## Picking out one of the crystals that contain zirconium by its formation energy

The aim is to find, among 13 crystals that contain zirconium, a crystal whose formation energy is −0.8138 eV/atom to within 0.0800 eV/atom. Each candidate is calculated in turn with LDA using CP2K.

The table below lists the volume per atom for each candidate, taken from earlier calculations.

| candidate | structure | volume per atom (Å³) |
|---|---|---|
| ZrSnSe4 | C2/m | 24.5 |
| ZrTiPb2O6 | I4mm | 12.9 |
| ZrTe2 | P6_3/mmc | 29.4 |
| ZrSi | Cmcm | 16.9 |
| ZrTiGe2O6 | P4mm | 12.5 |
| ZrTiSi2Ge2 | F222 | 15.5 |
| ZrTiPb2O6 | P4mm | 13.0 |
| ZrSiN2O | Cm | 13.8 |
| ZrS | P4/nmm | 16.9 |
| ZrSnS4 | C2/m | 21.4 |
| Zr4AlInN2 | P-6m2 | 16.2 |
| ZrTiCo2Sb2 | P-4m2 | 17.0 |
| ZrCoAs | half-Heusler | 15.6 |

The choice of candidates is guided by earlier results for crystals that contain zirconium, in which a larger volume per atom has mostly gone together with a higher formation energy.

ZrSi was calculated first and gives a formation energy of −1.0208 eV/atom.

The result is too low, so a crystal whose volume per atom is larger comes next. That is ZrSnS4 (21.4 Å³), which gives −1.0537 eV/atom.

This is a step away from the target for ZrSnS4, which the rule of thumb did not predict, so the volume per atom is not the whole story. The search continues with the remaining candidates. As the result lies below the target, the search continues with ZrSnSe4, where the volume per atom is larger at 24.5 Å³, and obtains −0.7891 eV/atom.

Since this meets the target value −0.8138 eV/atom, the search is finished.